We want to know at which biaxial strain in the (001) plane the mean nearest-neighbour distance of LiCrRu2 (Heusler) reaches 2.5290 Å, within 0.0008 Å. We answer this with PBE calculations in SIESTA 5.4.2. Runs are available at -1, -0.5, 0, +0.5 and +1 % and at no other settings.

We begin at 0 % and obtain 2.5241 Å.

The value obtained so far is too low. Since stretching a crystal usually moves its atoms apart, the next run uses +1 %, which gives 2.5332 Å.

At +0.5 %, the available setting closest to the linear estimate of +0.54 % from the last two runs, the result is 2.5289 Å.

That is within the tolerance, and the search stops here, after three runs in total.